Screening crystals of space group P3m1 that contain tin for a target elastic constant C11

Among 12 crystals of space group P3m1 that contain tin, we want one with an elastic constant C11 of 125.1 GPa, accepting a deviation of up to 5.0 GPa. The candidates are run one by one with MACE-MPA-0 in MACE.

We start from the volume per atom of each candidate, which earlier calculations provide:

```json
[
  {"candidate": "PtSiSnC", "volume per atom (Å³)": 16.86},
  {"candidate": "PtSnPbC", "volume per atom (Å³)": 21.51},
  {"candidate": "InAuPdSn", "volume per atom (Å³)": 22.00},
  {"candidate": "Ag2Pd7Sn3", "volume per atom (Å³)": 17.12},
  {"candidate": "Si4GeSn", "volume per atom (Å³)": 23.23},
  {"candidate": "InAuPd3Sn", "volume per atom (Å³)": 17.66},
  {"candidate": "Si3Ge2Sn", "volume per atom (Å³)": 23.53},
  {"candidate": "BaSrSnPbO6", "volume per atom (Å³)": 19.41},
  {"candidate": "TiSnTe", "volume per atom (Å³)": 23.89},
  {"candidate": "AuPd3SnBi", "volume per atom (Å³)": 18.88},
  {"candidate": "Co2Ag5Pd2Sn3", "volume per atom (Å³)": 17.38},
  {"candidate": "Co7Ag2Sn3", "volume per atom (Å³)": 14.61}
]
```

We let earlier results guide the search. For crystals of space group P3m1 that contain tin, those with a larger volume per atom have mostly shown a lower elastic constant C11. A first run for Ag2Pd7Sn3 yields 172.4 GPa. Too high. We therefore moved to a larger volume per atom and took BaSrSnPbO6, with 19.41 Å³. It yields 43.1 GPa. A linear estimate from the two most recent results gives a volume per atom of about 17.96 Å³. The nearest remaining crystal is InAuPd3Sn, with 17.66 Å³, and it gives 156.7 GPa. Drawing a straight line through the last two results, we expect the target at a volume per atom of roughly 18.15 Å³. AuPd3SnBi, with 18.88 Å³, is the nearest remaining candidate and gives 128.3 GPa. This crystal is the one we were looking for, so the search stops here.